From a pool of 9 crystals of space group Cm, one candidate at a time is calculated with SevenNet-l3i5 in SevenNet 0.13.0, with the goal of finding a longitudinal speed of sound of 6.769 km/s to within 0.200 km/s. The mean nearest-neighbour distance of each candidate, known from earlier calculations, is listed below.

```
candidate       mean nearest-neighbour distance (Å)
Al3BiO6                                      1.8735
AlGa2Cd3Bi3Te3                               2.7790
HfIn2SiO7                                    1.8466
Ba3PbS2O10                                   1.8220
MgZnSi2O6                                    1.7753
TaW3Si5                                      2.5750
Hf6CoNi3Si6                                  2.4535
ScAl3O6                                      1.8232
NbW4MoC6                                     2.1899
```

In the case of crystals of space group Cm, earlier work shows that a larger mean nearest-neighbour distance is largely associated with a lower longitudinal speed of sound, and the search is steered accordingly.

The first candidate, Hf6CoNi3Si6, gives a longitudinal speed of sound of 5.132 km/s. With the value too low, a smaller mean nearest-neighbour distance is sought, and NbW4MoC6 (2.1899 Å) is selected. It returns 6.640 km/s. The result agrees with 6.769 km/s within the tolerance, so this crystal is the one sought.